## Target volume per atom search across crystals of space group R3m

Which of 10 crystals of space group R3m reaches a volume per atom of 9.168 Å³, within 0.300 Å³? We compute candidates one by one using PET-OMAD-S+D3(BJ) in UPET.

Each candidate comes with a known mean atomic mass, as follows:

```
candidate    mean atomic mass (u)
BiSbSe3                     113.5
ZrSi3O8                      25.3
In2AsP                       83.9
BiSb3S6                      76.7
BiSb3Te2Se4                 114.5
Zn2In2S5                     57.9
Hg5Te2Se2S                  144.8
ScAl2GaN4                    28.1
MgZnSe2                      61.9
GaAlSb2                      85.1
```

For crystals of space group R3m, earlier results link a higher mean atomic mass to a larger volume per atom in most cases. That guides which candidate comes next.

The calculation for BiSbSe3, our first pick, gives 25.682 Å³. The result lies above the target. Next is ScAl2GaN4, whose mean atomic mass is lower (28.1 u), and it yields 9.091 Å³. This crystal is the one the search looks for, so it stops here.